Among 11 crystals of three elements, which has a Debye temperature of 561 K, within 10 K? We calculate the Debye temperature for one candidate after another with PET-OMat-S in UPET.

The volume per atom of each candidate is known from earlier calculations and is listed below.

```
candidate	structure	volume per atom (Å³)
Co3Ir4Ru	P2	13.18
AlCoCu	half-Heusler	14.07
Hf6Ga2W	P-62m	20.42
AlCd2O4	spinel	12.87
AgAuPd2	C2/m	16.49
Y4TaN5	I4	13.78
NiIrRu2	Pmm2	13.35
CoPO4	P3_121	14.18
Nb4CN3	Pm-3m	11.15
Ru2WMo	P4/mmm	14.92
Pd4Si3Ge	Pm	15.46
```

Among crystals of three elements, a larger volume per atom mostly goes with a lower Debye temperature, according to earlier results. The search uses this rule.

1. A first calculation, for NiIrRu2, yields a Debye temperature of 424 K.
2. This is too low, so a crystal with a smaller volume per atom is tried next: Nb4CN3, whose volume per atom is 11.15 Å³. It gives 563 K.

This is the required crystal. The search took two runs.